Screening crystals of space group Cmmm by longitudinal speed of sound

To find a longitudinal speed of sound of 3.74 km/s, within 0.20 km/s, among 13 crystals of space group Cmmm, we evaluate the candidates one at a time with PET-OMat-S in UPET 0.3.1. For each candidate, earlier calculations already provide the volume per atom. The following table summarises these values.

```
candidate,volume per atom (Å³)
NiAg3,15.978
Al6CoRh2Ru3,13.259
Ti3NiSi8,15.721
TaW,17.073
Ge3SnSe4,23.975
HfTi2CrN4,9.920
MnFe2Co,11.283
Ti3MoN4,9.730
TaNb2Ru9,14.821
Co2PdPt,13.360
HfTiCo4Si4,13.126
SnPb3S4,26.530
Ta2VO6,11.981
```

Among crystals of space group Cmmm, a larger volume per atom mostly goes with a lower longitudinal speed of sound, as earlier results show. The search uses this to pick candidates. The search starts with Ti3MoN4, whose longitudinal speed of sound comes out at 8.53 km/s. To bring the result down, the next candidate is Ge3SnSe4, whose volume per atom of 23.975 Å³ is larger. It gives 4.10 km/s. The last two results, joined by a straight line, reach the target at a volume per atom of about 25.133 Å³. Next comes SnPb3S4, the closest left at 26.530 Å³, which gives 3.61 km/s. This meets the target of 3.74 km/s, so this crystal is the one sought.